I searched for the pressure at which the mean nearest-neighbour distance of CdSe (wurtzite) is 2.625 Å, give or take 0.006 Å, using PET-OMat-S in UPET 0.3.1. For the setting itself, the options are limited to 0, 2, 4, 6 and 8 GPa.

First I tried 8 GPa and got 2.573 Å. With the current value too low, and given that pressure usually brings the atoms closer together, the sensible next step was 6 GPa. It produced 2.595 Å. Going by a straight line through the last two points, about 3.3 GPa should hit the target. The nearest setting, 4 GPa, gave 2.621 Å. That was close enough, so the search ended after three runs.